Finding a crystal with a chosen minimum direct gap among crystals of space group P-4m2

The search covers 10 crystals of space group P-4m2. Its aim is a minimum direct gap of 1.440 eV, within 0.070 eV. Each step is one calculation with AM05 in Quantum ESPRESSO.

The volume per atom of every candidate is known from earlier calculations. It is listed below.

```
candidate  volume per atom (Å³)
Ga4As3P                    22.1
LaNbO4                     12.4
NbAlO4                      9.8
GeSiC2                     11.1
GaAlSb2                    29.0
YNbO4                      11.4
ScNbO4                     10.5
TiSiC2                     11.7
Si3Ge                      20.7
ZrHfO4                     11.1
```

This search draws on earlier results for crystals of space group P-4m2. In those, the minimum direct gap was mostly smaller when the volume per atom was larger. The next candidate is chosen accordingly.

For ScNbO4, the first candidate, the minimum direct gap is 2.181 eV. The target is lower. Hence LaNbO4 is tried, whose volume per atom is larger at 12.4 Å³. Its value is 2.088 eV. The value is too high. The search moves to a larger volume per atom. For Si3Ge, with 20.7 Å³, the result is 0.566 eV. The search ends without a match. The results so far and the rule that guided the search place the wanted volume per atom between 12.4 Å³ and 20.7 Å³. No untried candidate has a volume per atom in that range. The closest result was that of LaNbO4, at 2.088 eV.